## Selecting from crystals with the Heusler structure by Fermi velocity

The target is a Fermi velocity of 5.251 ×10⁵ m/s, within 0.200 ×10⁵ m/s, among 11 crystals with the Heusler structure. Each candidate is calculated separately with PBE+SOC in Elk. The crystal structures come from an earlier relaxation with PBE.

For all candidates the mean atomic mass is known beforehand:

```
candidate  mean atomic mass (u)
LiAl2Ir                    63.3
ZrAlCu2                    61.3
LiZn2Ir                    82.5
LiRu2W                     98.2
LiGa2Ir                    84.7
Li2MgCd                    37.6
ZrCu2Hg                   104.7
Li2MgPb                    61.3
LiCrRu2                    65.3
ZrCdCu2                    82.7
Li2MgHg                    59.7
```

The choice is guided by earlier results for crystals with the Heusler structure: where the mean atomic mass is higher, values of Fermi velocity are mostly lower.

For Li2MgCd, the first candidate, the Fermi velocity is 9.683 ×10⁵ m/s. This is more than the target, which points toward a higher mean atomic mass. LiZn2Ir, with 82.5 u, gives 7.750 ×10⁵ m/s. The value is too high, so ZrCu2Hg is tried next for its higher mean atomic mass of 104.7 u. It gives 5.317 ×10⁵ m/s. That meets the target of 5.251 ×10⁵ m/s, and the search stops after three runs.